The density of states near the Fermi level of crystals that contain iridium and how to select by it

Consider 11 crystals that contain iridium. Using BLYP in SIESTA 5.4.2, we calculate the density of states near the Fermi level candidate by candidate until one reaches 0.35 states/eV per atom within 0.04 states/eV per atom. We start from structures that had already been relaxed with r2SCAN. The mean atomic mass is already known for every candidate and is listed in the table below.

| candidate | mean atomic mass (u) |
|---|---|
| CuIr (R-3m) | 127.9 |
| Ti3Ir (Pm-3n) | 84.0 |
| IrRu5WMo (Amm2) | 122.2 |
| PdIr5 (P-3m1) | 177.9 |
| Ni5IrWMo (Amm2) | 95.7 |
| Cu5IrWMo (Amm2) | 98.7 |
| Al6CuIr (P-6m2) | 52.2 |
| Co5IrWMo (Amm2) | 95.8 |
| CuIr (CsCl type) | 127.9 |
| SrIr2PbO6 (P-6m2) | 77.5 |
| CuIr (P-1) | 127.9 |

Earlier results for crystals that contain iridium show that those with a higher mean atomic mass mostly have a higher density of states near the Fermi level, and we use this to guide the choice among the candidates. For SrIr2PbO6, our first candidate, the result is 0.48 states/eV per atom. Since the result is too high, we choose Al6CuIr, whose mean atomic mass of 52.2 u is lower. The calculation gives 0.33 states/eV per atom. The result meets the condition, so this is the crystal sought, found after two runs.